The task is to find a crystal with a volume per atom of 18.9 Å³ among 10 crystals of space group P-4m2 that contain sulfur. A result within 0.4 Å³ counts. We run PBE in VASP 6.6.1, one candidate at a time.

Each candidate's mean atomic mass is known in advance. The table gives it:

| candidate | mean atomic mass (u) |
|---|---|
| ZrSnS4 | 56 |
| CdHgS2 | 94 |
| ZnCuS2 | 48 |
| Zn2SeS | 60 |
| CdCuS2 | 60 |
| Zr2HfGeS8 | 58 |
| Hg2SeS | 128 |
| TiNbS4 | 45 |
| Cd2SeS | 84 |
| Pb2TeS | 144 |

For crystals of space group P-4m2 that contain sulfur, past results show a trend. When the mean atomic mass is higher, the volume per atom is mostly larger as well. We let this guide the search.

First up: Zr2HfGeS8. We get a volume per atom of 20.7 Å³. Above the target, so the next candidate should have a lower mean atomic mass. ZnCuS2, at 48 u, gives 19.0 Å³. That is our crystal. In total we made two runs.